The aim is to find which of 10 crystals that contain germanium has a formation energy of −0.778 eV/atom, within 0.100 eV/atom. The formation energy is calculated with PBE in the unnamed plane-wave code, one candidate at a time. For each candidate, the volume per atom has already been calculated. These values are given in the table that follows.

\begin{tabular}{lr}
\hline
candidate & volume per atom (Å³) \\
\hline
ZrGeO3 (cubic perovskite) & 14.091 \\
TaGe (P6\_3/mmc) & 22.198 \\
SiGe5N8 (I-4) & 11.301 \\
Si3GeSn4O16 (Imm2) & 10.507 \\
Si2GeSn3N8 (Pm) & 14.056 \\
Ge2SnPb3C2 (P3m1) & 25.229 \\
SiGePb (Cm) & 28.128 \\
Y2SiGeO7 (Cm) & 13.899 \\
Ta3MoSi4Ge4 (I4mm) & 15.319 \\
TiGe2 (P6/mmm) & 16.803 \\
\hline
\end{tabular}

The choice is guided by earlier results for crystals that contain germanium, in which a larger volume per atom was mostly accompanied by a higher formation energy.

For the first candidate, ZrGeO3, the calculated formation energy is −2.033 eV/atom. This is too low, so the next candidate should have a larger volume per atom: TaGe, with 22.198 Å³. It gives 0.381 eV/atom. The last two results, joined by a straight line, indicate a volume per atom of about 18.306 Å³. The next candidate is therefore TiGe2, whose volume per atom of 16.803 Å³ is closest, and the calculation gives −0.087 eV/atom. Since the result is above the target, a crystal with a smaller volume per atom is chosen next. This is Ta3MoSi4Ge4, whose volume per atom is 15.319 Å³, and its result is −0.271 eV/atom. The search ended without a match. Judging from the results so far and the rule that guided the search, the sought crystal should have a volume per atom between 14.091 Å³ and 15.319 Å³, but none of the untried candidates falls in that range. The closest result, −0.271 eV/atom, belonged to Ta3MoSi4Ge4.